Which of 11 films that contain arsenic has an ionisation energy of 5.173 eV, within 0.100 eV? I calculate the ionisation energy candidate by candidate with PBEsol in the unnamed plane-wave code.

From earlier calculations I already have the mean nearest-neighbour distance for every candidate:

| candidate | crystal structure | film | mean nearest-neighbour distance (Å) |
|---|---|---|---|
| LiMgAs(100) | P4/nmm | 7.9 Å | 2.521 |
| NaMgAs(001) | P4/nmm | 14.2 Å | 2.823 |
| KNa2AsO4(100) | I-42m | 8.6 Å | 1.960 |
| Al2B3AsN6(11-20) | – | 8 Å, As at the surface | 1.609 |
| Al2InAsP2(11-20) | P3m1 | 4.0 Å | 2.354 |
| AlGaAsP(010) | Cm | 5.9 Å | 2.366 |
| GaIn3As4(010) | Cm | 6.3 Å | 2.542 |
| GaInAsP(010) | Cm | 4.1 Å | 2.384 |
| CuPbAsO4(010) | P-1 | 11.4 Å | 1.814 |
| Ga2In3As3P2(11-20) | R3m | 6.2 Å | 2.467 |
| GaAlAs2(11-20) | R3m | 6.0 Å | 2.442 |

Guide for the search: among films that contain arsenic, earlier results show that a larger mean nearest-neighbour distance mostly comes with a lower ionisation energy.

My first calculation is for NaMgAs(001). It gives 3.017 eV.

Since the result falls short of the target, I choose KNa2AsO4(100), with a smaller mean nearest-neighbour distance of 1.960 Å. It yields 6.256 eV.

A straight line through the last two results puts the target at a mean nearest-neighbour distance of about 2.249 Å. Among the remaining candidates, Al2InAsP2(11-20) comes nearest (2.354 Å). It gives 5.726 eV.

The value is above the target. I move to GaIn3As4(010), whose mean nearest-neighbour distance is larger (2.542 Å), and obtain 4.942 eV.

I estimate with a straight line through the last two results that the target lies at a mean nearest-neighbour distance of about 2.487 Å. The nearest remaining candidate, Ga2In3As3P2(11-20) (2.467 Å), gives 5.088 eV.

This crystal is the one I was looking for, so the search ends here.